## Share of P replaced by As needed for a chosen density in Ni2P (P-62m)

Which share of P replaced by As brings the density of Ni2P (P-62m) to 7.966 g/cm³? We accept results within 0.050 g/cm³. Each run is done with MACE 0.3.16 at the MACE-MPA-0 level. The list of possible settings is fixed: 0, 33.3, 66.7 and 100 %. Runs at other settings are not possible.

The first run, at 33.3 %, gives 7.810 g/cm³. This is too low. One run does not show which way to go, so we try 100 % next. It gives 8.425 g/cm³. The runs at 33.3 % and 100 % lie on either side of the target. A run at 66.7 %, between them, gives 8.068 g/cm³. The search ends without a match. The target, 7.966 g/cm³, falls between the results for the neighbouring settings 33.3 % and 66.7 %. Both miss it by more than the tolerance. 66.7 % comes closest, at 8.068 g/cm³. Interpolating linearly gives about 53 %.